Finding the biaxial strain in the (0001) plane that gives MnCd4S5 (R3m) a chosen mean nearest-neighbour distance

For MnCd4S5 (R3m), we search for the biaxial strain in the (0001) plane that brings the mean nearest-neighbour distance to 2.4338 Å, allowing a deviation of 0.0010 Å. All runs use LDA in Quantum ESPRESSO. Only the following settings are available for runs: -3, -2, -1 and 0 %.

The run at 0 % comes first and gives 2.4494 Å.
Our current result is too high. We know that stretching a crystal usually moves its atoms apart, and this tells us to move to -2 %. There the value is 2.4343 Å.
That is within the tolerance, and the search is complete.